Goal: find which of 11 crystals of 5 elements comes to a band gap of 1.36 eV, within 0.10 eV. I ran PBE in Quantum ESPRESSO 7.5, one candidate after another. I had the mean atomic mass for every candidate beforehand. Here it is:

```
candidate            mean atomic mass (u)
La4Zn8As3PC4 (I4mm)                  69.1
BaSrZrRuO6 (Pmmm)                    51.3
Ba3ZrTiSnO9 (Amm2)                   54.3
Sc2AlGaIn2N6 (Pm)                    41.7
CrAgMoBiO8 (I-4)                     49.4
SrCaLi8B4O12 (P2/m)                  16.1
Al4GaInAs4P2 (Pmm2)                  54.5
AlGa5Sb3As2P (Pm)                    76.8
MgPdPt2N3F3 (Pm)                     62.0
Hf2NbCr2MoN6 (Amm2)                  61.2
Al2Ga3Sb2As2P (Cm)                   68.7
```

In earlier results for crystals of 5 elements, the band gap is mostly smaller when the mean atomic mass is higher. This trend guides the choice. First candidate: MgPdPt2N3F3, with 0.00 eV. Below the target, so I went to a lower mean atomic mass. CrAgMoBiO8 (49.4 u) gives 1.41 eV. This crystal fits the target within the tolerance, and I stopped the search after two runs.